### Finding the pressure that gives Lu2BiN (P4/nmm) the wanted mean nearest-neighbour distance

The aim is to find the pressure at which Lu2BiN (P4/nmm) reaches a mean nearest-neighbour distance of 2.376 Å, to within 0.002 Å. We use SOGGA calculations, run in VASP. The settings we can compute are limited to 0, 2, 4 and 8 GPa.

At 0 GPa, the first run gives 2.422 Å. The value so far is too high. Since pressure usually brings the atoms closer together, the next setting to try is 4 GPa, which gave 2.399 Å.

Drawing a straight line through the last two results puts the target at about 8.0 GPa. We run at 8 GPa, the closest setting available, and get 2.377 Å. That is inside the tolerance for a target of 2.376 Å, so we stop after three runs.